### Finding a crystal with a chosen minimum direct gap among crystals that contain tellurium

We calculate the minimum direct gap of 10 crystals that contain tellurium one by one with LDA in GPAW 26.7.0 until one reaches 0.428 eV within 0.050 eV. Before these calculations, the crystal structures are relaxed with PBEsol.

The table below lists the known mean atomic mass of every candidate.

| candidate | structure | mean atomic mass (u) |
|---|---|---|
| SnPb2Te2Se | P-3m1 | 144.5 |
| AuAsTe2 | P3m1 | 131.8 |
| In2Te3 | I4_1md | 122.5 |
| MgTeO4 | Cmcm | 36.0 |
| Mg2Zn2Te3S | Pm | 74.3 |
| Be4TeO7 | F-43m | 23.0 |
| MgZnTeSe | Pmm2 | 74.1 |
| Mg2Zn3HgTe6 | P3m1 | 100.9 |
| Be3CdTe4 | Cm | 81.2 |
| Hg3Pb3Te4Se2 | P3m1 | 157.6 |

Earlier results for crystals that contain tellurium show that those with a higher mean atomic mass mostly have a smaller minimum direct gap. This guides the choice of candidates.

The search starts at AuAsTe2, whose minimum direct gap is 0.166 eV. To bring the result up, we take a crystal with a lower mean atomic mass, namely Mg2Zn3HgTe6 at 100.9 u. Its result is 0.442 eV. The value lies within the tolerance, so this is the crystal in question and no further candidates need checking.